A search over biaxial strain in the (001) plane for a target minimum direct gap in MgO (rock salt)

The question is at which biaxial strain in the (001) plane the minimum direct gap of MgO (rock salt) reaches 5.41 eV, within 0.02 eV. We answer it with r2SCAN calculations in VASP 6.6.1. No settings other than 0, +1, +2 and +3 % can be used for a run.

At 0 %, the first calculation gives 5.73 eV.

Because the opening run was made at an extreme setting and already gave a value that is too high, the search can only move in one direction. We continue with +1 %, which yields 5.57 eV.

A straight line through the two latest points gives about +2.0 %. We run the nearest available setting, +2 %, and get 5.41 eV.

That is close enough to the target, and no further run is needed.